We determine at what thickness of a film with (111) faces the density of states near the Fermi level of TaCo3 (Cu3Au type) comes to 1.383 states/eV per atom within a tolerance of 0.020 states/eV per atom. The calculations are carried out with PBE in SIESTA 5.4.2. Before these calculations, the crystal structures had been relaxed with PBEsol. Runs are available at 4.1, 6.2, 8.3 and 10.4 Å and at no other setting.

At 6.2 Å, the starting point of the search, the result is 1.754 states/eV per atom. This value is too high, and since a single run does not show which way to go, a second run is made at 8.3 Å. It gives 1.584 states/eV per atom. The last step went in the right direction but not far enough, so we continue further to 10.4 Å, which gives 1.393 states/eV per atom. That is close enough to the target, so the search stops at this point, having taken three runs.

The complete sequence of runs, from the first to the last, is given in the following table.

| thickness (Å) | DOS within 0.2 eV of the Fermi level (states/eV per atom) |
|---|---|
| 6.2 | 1.754 |
| 8.3 | 1.584 |
| 10.4 | 1.393 |